## Finding the share of Ga replaced by In that gives GaS (R-3m) a chosen lattice parameter c

The aim is to find the share of Ga replaced by In at which GaS (R-3m) has a lattice parameter c of 8.2546 Å, to within 0.0200 Å. Each trial setting is calculated with r2SCAN+D3(BJ) using VASP. Runs are available at 0, 25, 50, 75 and 100 % and at no other settings.

The first run, at 75 %, gives 8.3330 Å. This is too high. With a single run we cannot tell which direction to move, so a second run is made at 25 %. It gives 8.1216 Å. Drawing a straight line through the last two points puts the target near 56 %. We run the closest available setting, 50 %, and obtain 8.2646 Å. This is within the tolerance, so the search is complete.